Using PET-MAD-S 1.6 in UPET, we search for the pressure at which the density of Ag (fcc) equals 11.342 g/cm³, give or take 0.060 g/cm³. Calculations are available only at 0, 3, 6, 9 and 12 GPa, so the answer has to be one of these settings.

We begin at 0 GPa and obtain 10.257 g/cm³. With the value too low, the relevant fact is that pressure raises the density. Accordingly the next run uses 6 GPa, giving 10.920 g/cm³.

Fitting a straight line to the last two runs puts the target at about 9.8 GPa. We take 9 GPa, as close as we can get, and find 11.158 g/cm³. Drawing a straight line through the last two results, we expect the target near 11.3 GPa. We therefore run at 12 GPa, the closest available setting, and obtain 11.382 g/cm³. The result is therefore acceptable and no further runs are needed.